Using PBEsol in GPAW, we calculate the maximum zone-centre phonon frequency without LO shift of 14 crystals of the WC type one at a time until one lies within 10 cm⁻¹ of 417 cm⁻¹.

Previous calculations provide the volume per atom of each candidate. The table lists them.

```
candidate  volume per atom (Å³)
LiPd                     13.650
AgMo                     15.854
ZrHf                     22.033
ZnCd                     17.503
HfTe                     22.639
CdPb                     26.099
LiRh                     13.119
ZnPb                     23.612
AlAg                     16.216
HgPb                     26.713
LiPb                     22.939
CoCu                     11.009
MgPb                     25.834
WGe                      15.635
```

Within crystals of the WC type, earlier results show that the maximum zone-centre phonon frequency without LO shift is mostly lower when the volume per atom is larger. Candidates are chosen with this in mind. The first candidate is WGe. Its maximum zone-centre phonon frequency without LO shift comes out as 287 cm⁻¹. Since the value is below the target, the next choice is LiRh, whose volume per atom is smaller at 13.119 Å³. The result is 434 cm⁻¹. Drawing a straight line through the last two results gives a volume per atom of about 13.410 Å³ for the target. Next, then, is LiPd (13.650 Å³), with 416 cm⁻¹. The search ends with this crystal, which meets the target after three runs.